We seek the biaxial strain in the (010) plane at which the volume per atom of MnZnTe2 (P4/mmm) comes to 24.5 Å³, within 0.1 Å³. Each run is a calculation with SevenNet-l3i5 in SevenNet 0.13.0. Only the settings 0, +0.75, +1.5 and +2.25 % can be computed.

Starting at +1.5 %, we obtain 24.2 Å³. The value so far is too low. It is known that stretching a crystal usually gives it more volume. The next setting is therefore +2.25 %, on the side this points to. It gives 24.5 Å³. The result falls within the tolerance around the target. The search is complete after two runs.